**The volume per atom of ZrSO (P4/nmm) as a function of biaxial strain in the (110) plane**

We ask at which biaxial strain in the (110) plane the volume per atom of ZrSO (P4/nmm) reaches 13.196 Å³, within 0.030 Å³, and answer with r2SCAN calculations in the unnamed code. Runs are available at -3.6, -2.4, -1.2 and 0 % and at no other setting.

Our first run uses 0 % and returns 13.777 Å³. The value so far is too high. Since stretching a crystal usually gives it more volume, the search moves to -2.4 %, which gives 13.366 Å³.

From the last two runs, a linear estimate puts the target at about -3.4 %. The run at -3.6 %, the nearest available setting, returns 13.176 Å³. This falls inside the tolerance, and no further run is needed.